## Tuning the mean nearest-neighbour distance of AlP (R-3m) by share of P replaced by As

Goal: find the share of P replaced by As that brings the mean nearest-neighbour distance of AlP (R-3m) to 2.44 Å within 0.01 Å, using PBE calculations in GPAW 26.7.0. For this check, calculations are possible at 0, 25, 50, 75 and 100 % only, and I cannot add intermediate settings.

My first setting was 25 %, which gives 2.36 Å. This is below the target, but one run alone does not show the trend. The second run, at 50 %, gives 2.39 Å.

The straight line through the last two results meets the target at about 92 %. At 100 %, the closest setting, the result is 2.50 Å. A straight line through the last two runs reaches the target at about 73 %. The nearest available setting is 75 %, which gives 2.44 Å. 75 % meets the target with 2.44 Å, so the search ends after four runs.